The question here was which of the 15 crystals that contain titanium reaches a mean nearest-neighbour distance of 2.868 Å to within 0.030 Å. I used rev-vdW-DF2 in VASP 6.6.1 and calculated the candidates one after the other. Before calculating anything, I listed the known mean atomic mass of every candidate.

```
candidate           mean atomic mass (u)
TiSnPbC (P3m1)                        96
TiPbTe3 (R3m)                        128
Ti5Ge3Sn3C5 (P3m1)                    55
HfTi2VSi8 (C222)                      46
Ti4Te4SeS3 (P3m1)                     73
Ti3WTe6Se2 (P3m1)                    104
TiNbTe2Se2 (P3m1)                     92
TiSi2C3 (P3m1)                        23
Hf2TiSe6 (P-3m1)                      98
TiSiSnC (Pmm2)                        52
HfTiTe4 (P2/m)                       123
TiPtSe4 (P2/m)                        93
TiVSnSe6 (P3m1)                       77
TiMoTe3S (P3m1)                       93
TiMoTe2Se2 (P3m1)                     93
```

Earlier results for crystals that contain titanium show that those with a higher mean atomic mass mostly have a larger mean nearest-neighbour distance. I used this to guide my choice. My first calculation was for HfTi2VSi8, with a result of 2.521 Å. The value was too low. I therefore picked TiVSnSe6, with a higher mean atomic mass of 77 u, and got 2.601 Å. This was too low, so I chose a crystal with a higher mean atomic mass next: Ti3WTe6Se2, whose mean atomic mass is 104 u. It gave 2.722 Å. Because the result was too low, I looked for a higher mean atomic mass and chose HfTiTe4 at 123 u. I got 2.806 Å. Since the result was below the target, I moved to a higher mean atomic mass and tried TiPbTe3 (128 u), which gave 2.876 Å. So this is the crystal I was searching for, and I stopped at this point.